This section identifies a crystal among 9 crystals with the wurtzite structure whose lattice parameter c equals 6.23 Å within 0.08 Å. Each candidate is calculated in turn with revPBE+D3(BJ) in CP2K. The following table gives the known mean atomic mass of each candidate.

| candidate | mean atomic mass (u) |
|---|---|
| BN | 12 |
| BP | 21 |
| ZnTe | 96 |
| AlSb | 74 |
| BAs | 43 |
| ZnS | 49 |
| ZnSe | 72 |
| InSb | 118 |
| CdS | 72 |

For crystals with the wurtzite structure, a higher mean atomic mass mostly goes with a larger lattice parameter c in earlier results. We use this trend to choose the next candidate.

For ZnTe, the first candidate, the calculation gives 7.05 Å. To bring the value down, we move to ZnSe, which has a lower mean atomic mass (72 u). Its result is 6.55 Å. A straight line through the last two results puts the target at a mean atomic mass of about 57 u. Of the remaining candidates, ZnS comes closest (49 u) and gives 6.22 Å. This crystal is therefore the one we look for, and the search ends.